**Matching a target maximum atomic spin moment among crystals of two elements**

Among 11 crystals of two elements, one with a maximum atomic spin moment of 5.0 μB, within 0.2 μB, was sought. Candidates were calculated one after another with LDA, using PySCF. Structural relaxation had been done beforehand with PBE. The following table lists the density of states near the Fermi level of every candidate, as obtained in earlier calculations.

```
candidate    structure  DOS within 0.2 eV of the Fermi level (states/eV per atom)
CoRu         CsCl type                                                        1.9
FeSi       zinc blende                                                        1.6
CoRu             P-3m1                                                        1.0
FeSi          P6_3/mmc                                                        1.0
LaCo5           P6/mmm                                                        1.7
GdCo5           P6/mmm                                                        1.6
TbTe           WC type                                                        3.9
FeSi         NiAs type                                                        0.7
TmN          rock salt                                                        3.8
PrN          rock salt                                                        3.4
DyBi         CsCl type                                                        5.2
```

Among crystals of two elements, a higher density of states near the Fermi level had mostly gone with a larger maximum atomic spin moment in earlier results. The choice was guided by this.

The first candidate was FeSi (NiAs type), whose maximum atomic spin moment came out as 1.0 μB. Too low. The search moved to a higher density of states near the Fermi level and chose PrN, at 3.4 states/eV per atom, which gave 2.3 μB. The result was too low, so a crystal with a higher density of states near the Fermi level was taken next: DyBi, whose density of states near the Fermi level is 5.2 states/eV per atom. It gave 5.0 μB. This crystal matched the target of 5.0 μB, and the search was ended after three runs.